Goal: find, among 11 crystals of space group P2_1/c, a crystal whose minimum direct gap is 5.121 eV within 0.200 eV. Calculations use PBEsol in VASP 6.6.1, one candidate at a time.

From earlier runs, the volume per atom of each candidate is as follows.

```
candidate  volume per atom (Å³)
SiP2O7                     9.48
HfO2                      11.28
HfS2                      19.38
LuYAl2O6                  11.90
CsInSe3                   34.59
Zn3P2O8                   12.33
GeTe2O6                   14.69
Na3ScF6                   13.11
Zn2SiSnO6                  9.64
OsP4                      15.31
Sn2O3                     13.89
```

For crystals of space group P2_1/c, past results show a larger volume per atom usually together with a smaller minimum direct gap. Candidates are picked accordingly. First candidate: CsInSe3, with a minimum direct gap of 1.363 eV. Since this falls short, a candidate with a smaller volume per atom is chosen: HfS2 (19.38 Å³), which returns 1.112 eV. So the rule of thumb fails for HfS2, whose result moved away from the target. Other factors besides volume per atom are at work, and the search continues. With the value too low, SiP2O7 comes next for its smaller volume per atom of 9.48 Å³, and it gives 5.212 eV. Found it. This crystal meets the tolerance after three runs.